**Be2SiSnP4 (I-4): band gap controlled by biaxial strain in the (001) plane**

For Be2SiSnP4 (I-4), the biaxial strain in the (001) plane is sought at which the band gap comes to 1.345 eV (within 0.008 eV). The runs use r2SCAN in the unnamed plane-wave code. Only the settings 0, +1, +2 and +3 % are available for runs.

The first run, at 0 %, gives 1.173 eV. The value from the first run, taken at an end of the range, is too low. This leaves the settings on one side only, and +1 % comes next, giving 1.245 eV. The last two runs give a linear estimate of about +2.4 %. At +2 %, the nearest available setting, the result is 1.309 eV. A linear estimate from the last two runs gives about +2.6 %. The next run uses the nearest setting, +3 %, and gives 1.341 eV. This lies within the tolerance of the target, so no further run is needed. Total: four runs.